### Finding a target heat capacity at 300 K among crystals that contain copper

In this exercise I search 12 crystals that contain copper for a heat capacity at 300 K of 24.6 J/(K·mol of atoms), within 0.2 J/(K·mol of atoms), calculating one candidate at a time with PBEsol in Quantum ESPRESSO.

Below is the mean atomic mass of all candidates, known before the search.

```
candidate          mean atomic mass (u)
YScCu2 (Heusler)                   65.2
Al2CuAu (P2/m)                     78.6
AlNiCu2 (F-43m)                    53.2
AlCuTe2 (I-42d)                    86.4
HfAlCu2 (Heusler)                  83.1
NbAlCu2 (Heusler)                  61.7
LiCu (P4/mmm)                      35.2
AlGa2Cu3O6 (C2/m)                  37.8
CuScO2 (P6_3/mmc)                  35.1
GaCuO2 (R-3m)                      41.3
CuBr (wurtzite)                    71.7
ScCu (CsCl type)                   54.3
```

In earlier results for crystals that contain copper, the mean atomic mass and the heat capacity at 300 K mostly rise together: a higher mean atomic mass usually means a higher heat capacity at 300 K. I let this guide the search.

I start with CuBr. The calculation gives 24.3 J/(K·mol of atoms). Too low. The next candidate should have a higher mean atomic mass, so I pick Al2CuAu (78.6 u), which gives 24.5 J/(K·mol of atoms). So this crystal is the one I wanted, and I stop here.